The task was to find, among 9 films with (100) faces that contain oxygen, one whose ionisation energy was 5.49 eV within 0.10 eV. Candidates were calculated one at a time with PBEsol in VASP.

Earlier calculations had given the band gap for every candidate, as listed below.

| candidate | crystal structure | film | band gap (eV) |
|---|---|---|---|
| SiO2(100) | P4_12_12 | 7.6 Å | 5.625 |
| CaLi2GeO4(100) | I-42m | 10.3 Å | 3.579 |
| SnSiO4(100) | I-4 | 10.5 Å | 2.548 |
| SrTiO3(100) | I4/mcm | 5.5 Å | 3.127 |
| NaAgO2(100) | C2/m | 5.6 Å | 0.770 |
| Mg3Zn2HgO6(100) | C2 | 9.8 Å | 1.293 |
| CaMnO3(100) | Pnma | 10.6 Å | 0.350 |
| In2O3(100) | Pbcn | 16.0 Å | 0.920 |
| RbAuO2(100) | Cmcm | 9.4 Å | 1.075 |

In earlier results for films with (100) faces that contain oxygen, the ionisation energy was mostly higher when the band gap was larger. The candidates were chosen with this in mind.

We started with CaLi2GeO4(100), which gave 7.03 eV. To bring the value down, we picked Mg3Zn2HgO6(100), with a smaller band gap of 1.293 eV, and obtained 5.90 eV. Following a straight line through the last two points to a band gap of about 0.464 eV, we chose CaMnO3(100) (0.350 eV). The result was 5.48 eV. This crystal was the one sought, which ended the search.